For Ba2HfTiO6 (P4/mmm), the question is which biaxial strain in the (100) plane yields a volume per atom of 13.72 Å³ within 0.03 Å³. Calculations with PBEsol, carried out in the unnamed code, provide the answer. No settings other than -1.6, -0.8, 0, +0.8 and +1.6 % were considered in the runs.

A first calculation at 0 % gives a value of 13.43 Å³. The current value is too low, and the physics offers a clear guide here: stretching a crystal usually gives it more volume. Following this, the search turns to +1.6 %, where the value is 13.73 Å³. This meets the target of 13.72 Å³ within the tolerance, which concludes the search after two runs.